## Setting the strain along [100] under uniaxial stress so that TaNbCN (Cm) has the required volume per atom

Task: determine the strain along [100] under uniaxial stress for which the volume per atom of TaNbCN (Cm) equals 11.13 Å³ to within 0.01 Å³, using PET-MAD-S 1.6 calculations in UPET. Calculations can only be run at the following settings: -2.4, -1.2, 0, +1.2 and +2.4 %.

We start at 0 % and obtain 11.19 Å³.

At present the value is too high. It is known that stretching a crystal usually gives it more volume, so the search moves to −1.2 %. This gives 11.13 Å³. The result agrees with the target of 11.13 Å³ within the tolerance, so no further runs are needed.